We're looking among 13 crystals that contain palladium for one with a density of 7.07 g/cm³, give or take 0.30 g/cm³. Each candidate is calculated with PBE in VASP 6.6.1, one after the other. The mean atomic mass of every candidate is known in advance, so here it is.

| candidate | mean atomic mass (u) |
|---|---|
| TiPdBr3 (P4mm) | 79 |
| NaPd (P6/mmm) | 65 |
| Pd2Bi2Te (R-3m) | 152 |
| Pd3Pt (Fm-3m) | 129 |
| Pd3GeP (Pm-3m) | 85 |
| Pd2PtS3 (I4/mmm) | 84 |
| Ga2PdS2 (Cmmm) | 62 |
| NiPdGe6 (Fm-3m) | 75 |
| KPd2Se2I (I-4m2) | 89 |
| Na2Pd2O3 (P6/mmm) | 44 |
| HgPd2 (P6/mmm) | 138 |
| Pd3Cl (Cu3Au type) | 89 |
| Pd3PtB2 (P3m1) | 89 |

Earlier results for crystals that contain palladium show that those with a higher mean atomic mass mostly have a higher density. That gives us a way to choose the next candidate. For the first run we take Pd3PtB2 and get 11.75 g/cm³. We're over the target, so the next candidate should have a lower mean atomic mass. Na2Pd2O3 has 44 u, and it comes out at 5.47 g/cm³. A linear estimate from the last two results points to a mean atomic mass of roughly 55 u. So we take Ga2PdS2, whose mean atomic mass is 62 u, and get 5.65 g/cm³. Too low. We go to a higher mean atomic mass and take NiPdGe6, whose mean atomic mass is 75 u. That gives 7.25 g/cm³. So this crystal is the match, and the search ends after four runs.